It was to be found at which biaxial strain in the (100) plane the strain normal to the plane of NbAs (I4_1md) comes to 1.37 %, within 0.30 %. For this, calculations were run with PBEsol in GPAW. Calculations are restricted to the settings -3, -1.5, +1.5 and +3 %, and no others can be run.

At +1.5 %, the first run gave -1.39 %. It is known that a crystal that is stretched in a plane usually gets thinner across it. With the current value too low, the search was therefore moved to -1.5 %, where 1.52 % was found. The tolerance is met by this value, so the search was concluded. From interpolation between the runs, about -1.35 % would be needed for exactly 1.37 %.